To find the biaxial strain in the plane normal to [001] at which the width of the top valence band of GaN (wurtzite) comes to 2.73 eV (within 0.01 eV), I did a series of PBEsol calculations with the unnamed code. The setup allows runs at 0, +1.8, +2.4 and +3 %, but not at any other setting.

First I tried 0 % and got 2.82 eV. After the first result came back too high at an end of the range, the search could only go one way. +2.4 % was next in line and returned 2.70 eV. From a linear estimate through the last two runs, the target should be at about +1.80 %. At +1.8 %, the nearest available setting, the result was 2.73 eV. Since that falls inside the tolerance, no further runs were needed. In total it took three runs.